For Al5In2As7 (I-4m2), we look for the biaxial strain in the (110) plane that brings the volume per atom to 23.55 Å³, to within 0.07 Å³, using PBEsol calculations in VASP 6.6.1. The available settings are limited to -3, -1.5, 0, +1.5 and +3 %.

The first run, at -1.5 %, gives 23.95 Å³.
The current value is too high. It is known that stretching a crystal usually gives it more volume, so -3 % is the sensible next setting. It gives 23.57 Å³.
Close enough to 23.55 Å³, so no further runs are needed.